**The biaxial strain in the (0001) plane at which Pd (P6_3/mmc) reaches the density I was after**

At which biaxial strain in the (0001) plane does the density of Pd (P6_3/mmc) come to 11.653 g/cm³, within 0.020 g/cm³? I tried to answer this with MEAM calculations in LAMMPS 22 Jul 2025. Only the following settings could be computed: 0, +1, +2 and +3 %.

At 0 %, the result is 12.006 g/cm³. So far the value was too high. It is well established that stretching a crystal usually lowers its density, so the next setting to try was +2 %, and it gave 11.774 g/cm³.

Fitting a straight line to the last two runs points to about +3.0 %. The nearest setting, +3 %, gives 11.662 g/cm³. This falls within the tolerance, and I stopped there.

Here is the full record of those runs, in the order they were made.

```json
[
  {"strain (%)": 0, "density (g/cm³)": 12.006},
  {"strain (%)": 2, "density (g/cm³)": 11.774},
  {"strain (%)": 3, "density (g/cm³)": 11.662}
]
```